# Biaxial strain in the (010) plane needed for a given density of states near the Fermi level of PtIr7 (Cmmm)

This search looks for the biaxial strain in the (010) plane at which PtIr7 (Cmmm) has a density of states near the Fermi level of 0.930 states/eV per atom, within 0.008 states/eV per atom. Each run uses PBEsol in VASP 6.6.1. Runs are available only at -2.4, -1.2, 0, +1.2 and +2.4 %.

The first run, at +1.2 %, gives 1.028 states/eV per atom. This is too high. One run does not show which way to go, so a second run is made at +2.4 %. It gives 1.079 states/eV per atom. From a straight line through the last two runs, the target lies at about −1.1 %. At −1.2 %, the nearest setting, the result is 0.950 states/eV per atom.

The last step went the right way but not far enough. The next run is at −2.4 %. It gives 0.925 states/eV per atom. The search finished after four runs. The last result is within the tolerance. An exact value of 0.930 states/eV per atom would lie at about −2.16 %, by interpolation between the runs.